# Finding the biaxial strain in the (001) plane that gives Mo2SeS3 (P2_1/m) the mean nearest-neighbour distance we want

So, for Mo2SeS3 (P2_1/m): which biaxial strain in the (001) plane brings its mean nearest-neighbour distance to 2.429 Å, to within 0.002 Å? We'll work it out with r2SCAN+D3(BJ), using VASP. The runs are limited to -2.4, -1.2, 0, +1.2 and +2.4 %, with nothing in between.

First try: 0 %, which gives 2.419 Å.
So far the result is too low. The physics helps here: stretching a crystal usually moves its atoms apart. Following that, we pick +1.2 %, which comes out at 2.428 Å.
This result meets the target within the tolerance, and with two runs made, we're finished.